Setting the density of Sr2ZrSnO6 (P4/mmm) by variation of pressure

Using PBE in GPAW 26.7.0, runs on Sr2ZrSnO6 (P4/mmm) are made at several values of pressure until the density comes to 5.98 g/cm³, within 0.02 g/cm³. Calculations could be carried out only at the following settings: 0, 3, 6 and 9 GPa.

Starting at 0 GPa, the calculation yielded 5.66 g/cm³. The present result is too low, and because pressure raises the density, the appropriate side of the range is clear. The next run, at 6 GPa, returned 5.87 g/cm³. A straight line through the last two runs reaches the target at about 9.1 GPa. The nearest available setting, 9 GPa, gave 5.97 g/cm³. The result agrees with the target of 5.98 g/cm³ within the tolerance, so no further runs are needed. The search took three runs.

The runs described above are listed below in the order in which they were carried out.

| pressure (GPa) | density (g/cm³) |
|---|---|
| 0 | 5.66 |
| 6 | 5.87 |
| 9 | 5.97 |